My goal was to find, among 12 crystals that contain sulfur, one whose shear modulus comes to 18.8 GPa within 0.6 GPa. I ran PBE calculations in VASP 6.6.1 for one candidate at a time.

Earlier calculations give the volume per atom for each candidate, as follows:

```
candidate,volume per atom (Å³)
GaCuSeS (Cc),20.862
SiTeS (I2_12_12_1),29.511
Pb2TeS (R-3m),31.009
Li3SbS4 (P-43m),29.376
Be2Hg2SeS3 (P3m1),21.029
Hg4TeSe2S (P3m1),31.345
KBiS2 (R-3m),27.872
ZnBeCdS3 (P3m1),20.022
Zn2CdHg3S6 (P3m1),24.472
ZnHgSeS (Pmm2),25.118
PbS (NiAs type),27.271
Ba2Se3S (P1),33.007
```

The choice was guided by earlier results on crystals that contain sulfur: those with a larger volume per atom mostly have a lower shear modulus.

The first crystal I calculated was Li3SbS4, which gave 5.9 GPa.

As the last result was too low, the search moved to a smaller volume per atom and took Be2Hg2SeS3 (21.029 Å³), giving 24.4 GPa.

Following a straight line through the last two results, the target lies at a volume per atom of about 23.556 Å³. The nearest crystal left is Zn2CdHg3S6 (24.472 Å³), and its result was 18.8 GPa.

So this is the crystal I was looking for, and I stopped after three runs.